## The ionisation energy of films that contain oxygen and the choice of a crystal

Calculations with PBE in VASP 6.6.1, one candidate at a time, are to find which of 12 films that contain oxygen has an ionisation energy of 5.7 eV within 0.2 eV.

The following table gives, for each candidate, the mean nearest-neighbour distance obtained in earlier calculations.

| candidate | crystal structure | film | mean nearest-neighbour distance (Å) |
|---|---|---|---|
| TiSnPb2O6(100) | I4/m | 8.5 Å | 2.0566 |
| GeO2(0001) | P3_221 | 7.7 Å | 1.7707 |
| BaO(110) | rock salt | 11.9 Å | 2.5680 |
| Hf3W2O10(001) | – | 8 Å, W at the surface | 1.9453 |
| TiO2(100) | P4_2/mnm | 9.3 Å | 1.8558 |
| Al4GeO8(001) | C2/m | 22.9 Å | 1.8054 |
| SiGeO4(010) | P2_1/c | 6.6 Å | 1.7735 |
| VAlO4(100) | I-4m2 | 5.5 Å | 1.7733 |
| MnZnTeO(11-20) | P3m1 | 5.9 Å | 2.1174 |
| VCrO4(110) | I4_1md | 4.6 Å | 1.7734 |
| LaTaO4(010) | Cmc2_1 | 22.5 Å | 2.0366 |
| YTaO4(100) | I-4m2 | 6.0 Å | 1.9837 |

Earlier results for films that contain oxygen show that those with a larger mean nearest-neighbour distance mostly have a lower ionisation energy. The choice of candidate follows this rule. First, TiO2(100) is calculated, giving 7.7 eV. Since the result lies above the target, the next candidate should have a larger mean nearest-neighbour distance. The choice is MnZnTeO(11-20) (2.1174 Å), giving 4.8 eV. A linear estimate from the last two results places the target near a mean nearest-neighbour distance of 2.0362 Å. The closest remaining candidate is LaTaO4(010) (2.0366 Å), which gives 6.1 eV. A straight line through the two latest results suggests a mean nearest-neighbour distance near 2.0615 Å. The remaining crystal closest to it is TiSnPb2O6(100) (2.0566 Å), with a result of 5.8 eV. The result meets the target of 5.7 eV within the tolerance, so this is the crystal sought.